Using PBE in VASP, we calculate the surface energy of 13 films that contain tantalum one at a time until one comes to 0.85 J/m², within 0.08 J/m².

For each candidate, the mean nearest-neighbour distance is available from previous calculations and is listed below.

```
candidate      crystal structure    film  mean nearest-neighbour distance (Å)
HfTa2C3(001)                Immm   4.8 Å                                2.210
TaNO(001)                 P2_1/c  10.3 Å                                1.977
TiTaN(100)                  Cmmm  10.5 Å                                2.087
TaN(10-10)             NiAs type   5.1 Å                                2.142
Ta2WMo2(010)                  Cm   9.1 Å                                2.697
MgTaNbO6(100)             P4_2nm   9.5 Å                                1.922
TiTaSi4(100)                Amm2   7.1 Å                                2.477
Ta2NbC3(010)                Immm   9.0 Å                                2.139
TaNbVC3(010)                Imm2   6.6 Å                                2.111
TaNb2C3(001)                Immm  14.3 Å                                2.187
MgTa2O6(001)            P4_2/mnm  18.5 Å                                1.951
TaAlO4(001)                 C2/m   6.2 Å                                1.878
TaNbAsP(010)                  Pc  14.5 Å                                2.533
```

Within films that contain tantalum, earlier results show the mean nearest-neighbour distances and surface energies mostly rising together, with a larger mean nearest-neighbour distance usually meaning a higher surface energy. This is what guides our choice. Starting with MgTa2O6(001), we get 1.94 J/m². To bring the result down, we choose TaAlO4(001), whose mean nearest-neighbour distance is smaller at 1.878 Å. The calculation gives 0.70 J/m². A linear estimate from the last two results places the target near a mean nearest-neighbour distance of 1.887 Å. The closest remaining candidate is MgTaNbO6(100), at 1.922 Å, which gives 0.87 J/m². So this is the crystal in question, and no further candidates need to be checked.